Dependence of the mean nearest-neighbour distance of TiPtGe (half-Heusler) on share of Pt replaced by Pd

The aim was to find the share of Pt replaced by Pd that brings the mean nearest-neighbour distance of TiPtGe (half-Heusler) to 2.5663 Å, within 0.0007 Å. The calculations used r2SCAN in the unnamed plane-wave code. No setting other than 0, 25, 50, 75 and 100 % is accessible to the calculations.

A first calculation at 75 % yielded 2.5630 Å.

The value was too low, but one run cannot show the direction. We therefore ran a second calculation at 100 % and obtained 2.5622 Å.

The last step went the wrong way, so the next run was at 50 %, on the other side. It gave 2.5645 Å.

A linear estimate from the last two runs places the target near 11 %. We used the nearest available setting, 0 %, and obtained 2.5752 Å.

Because the target lies between the results for 0 % and 50 %, we chose 25 % in between. This run gave 2.5665 Å.

This lies within the tolerance of the target value. No further runs are needed.

All runs are collected in the following table in chronological order.

```json
[
  {"share replaced (%)": 75, "mean nearest-neighbour distance (Å)": 2.5630},
  {"share replaced (%)": 100, "mean nearest-neighbour distance (Å)": 2.5622},
  {"share replaced (%)": 50, "mean nearest-neighbour distance (Å)": 2.5645},
  {"share replaced (%)": 0, "mean nearest-neighbour distance (Å)": 2.5752},
  {"share replaced (%)": 25, "mean nearest-neighbour distance (Å)": 2.5665}
]
```